To find which of 12 films that contain indium comes within 0.08 eV of an ionisation energy of 5.53 eV, I ran HSE06 in VASP for one candidate at a time. Structure relaxation was done earlier, with PBE.

Earlier calculations already give the band gap of every candidate. They are listed below.

```
candidate	crystal structure	film	band gap (eV)
InBPN(11-20)	R3m	5.1 Å	0.642
In2Ge2O7(110)	C2/m	10.6 Å	3.160
In2B2SbP3(11-20)	–	7 Å, Sb at the surface	0.966
In3AsP2(100)	I-4m2	6.4 Å	1.222
In2BiP(110)	–	10 Å, P at the surface	0.286
YScInN3(110)	–	10 Å, Y at the surface	1.611
GaInS3(11-20)	R3c	12.9 Å	2.455
AlIn2P3(11-20)	P3m1	4.1 Å	2.714
AlInCdO4(11-20)	R3m	6.7 Å	2.620
Al2InSb2As(11-20)	P3m1	8.7 Å	1.467
In2PN(11-20)	P3m1	5.8 Å	1.279
InAgSe2(110)	I-42d	4.4 Å	2.738
```

Earlier results for films that contain indium show that those with a larger band gap mostly have a higher ionisation energy. I used this to choose the candidates. The first candidate is AlInCdO4(11-20), with an ionisation energy of 7.05 eV. Too high. I moved to a smaller band gap with In2PN(11-20) (1.279 eV), which gives 5.69 eV. A straight line through the last two results puts the target at a band gap of about 1.121 eV. Of those left, In3AsP2(100) comes nearest (1.222 eV), and it gives 5.48 eV. This is the crystal in question. The search is finished after three runs.